Finding the share of Sn replaced by Pb for a target volume per atom in ThCoSn (P-62m)

We look for the share of Sn replaced by Pb at which ThCoSn (P-62m) has a volume per atom of 20.98 Å³. A deviation of up to 0.05 Å³ is accepted. The calculations use r2SCAN in VASP. Runs can be carried out at 0, 33.3, 66.7 and 100 % and at no other settings.

A first calculation at 66.7 % yields 21.69 Å³. This value is too high. One run does not show which way to go. A second run is therefore made at 100 %. It gives 21.94 Å³. The direction was wrong. The next run goes the other way, to 33.3 %. It gives 21.37 Å³. The last step helped but did not go far enough. The next run, at 0 %, goes further. It gives 21.01 Å³. That meets the target of 20.98 Å³. No further runs are needed.

The runs described above are summarized in the next table. Their order is the order in which they were made.

```
share replaced (%)  volume per atom (Å³)
66.7                               21.69
100                                21.94
33.3                               21.37
0                                  21.01
```